In this protocol the share of As replaced by Al is varied until the lattice parameter b of TaNb2MoAs8 (Cm), calculated with PBEsol in GPAW, matches 3.32 Å within 0.01 Å. The setup permits computations at 0, 4.17, 6.25 and 12.5 %, and no further settings are included in the series.

At 4.17 %, the starting point of the search, the result is 3.34 Å. Because the value is too high and the direction of the change is not yet known, a second calculation is carried out at 6.25 %, giving 3.32 Å. With this value inside the tolerance, the search is complete after two runs.